## Determination of the biaxial strain in the (001) plane at which Cu2NF (P-4m2) reaches a specified density

At which biaxial strain in the (001) plane does the density of Cu2NF (P-4m2) come to 5.342 g/cm³, to within 0.020 g/cm³? Calculations with PBE in VASP 6.6.1 are used to answer this. Calculations are available only at the following settings: -1.5, 0, +1.5 and +3 %.

Starting at 0 %, the value obtained is 5.487 g/cm³. So far the result is too high. It is known that stretching a crystal usually lowers its density. The search therefore moves to +3 %, which yields 5.281 g/cm³.

From the last two runs, a linear estimate puts the target at about +2.1 %. Of the settings available, +1.5 % lies closest, and there the result is 5.383 g/cm³. Although the target of 5.342 g/cm³ lies between the results for +1.5 % and +3 %, two adjacent settings, neither result is within the tolerance, and no further setting remains. Of the two, +1.5 % is closer, with 5.383 g/cm³. A linear estimate places the target at about +2.1 %.